Which of the crystals that contain aluminium has the wanted Young's modulus

The question is which of 11 crystals that contain aluminium has a Young's modulus of 140.41 GPa, within 7.00 GPa. I calculate the Young's modulus with SevenNet-l3i5 in SevenNet, one candidate at a time.

The table below lists the mean nearest-neighbour distance of each candidate from earlier calculations.

```
candidate      structure  mean nearest-neighbour distance (Å)
AlGaIn6N8             Cm                                 2.04
Al4InN5             R-3m                                 2.08
TiAlPtRu            P4mm                                 2.62
Ta4AlGeC2          P-6m2                                 2.34
Al2CoIr           P4/mmm                                 2.50
Ba2TaAlO6         P4/mmm                                 2.15
Al8As7P             P3m1                                 2.45
ZnAlCu12Bi2        P-6m2                                 2.59
NbAlO4              P2_1                                 1.92
AlGa2InSb2As2         Cm                                 2.57
Al2Ga2InSbAs4         Cm                                 2.53
```

For crystals that contain aluminium, earlier results show the Young's modulus mostly falling as the mean nearest-neighbour distance rises. I use this to pick the next candidate.

First comes Ba2TaAlO6. Its Young's modulus is 239.96 GPa.

Too high, so I move to a larger mean nearest-neighbour distance. Al2CoIr has 2.50 Å and comes out at 226.03 GPa.

The value is too high. Next is TiAlPtRu, with a larger mean nearest-neighbour distance of 2.62 Å, and it gives 145.20 GPa.

It falls within the tolerance, so this crystal is the one, found after three runs.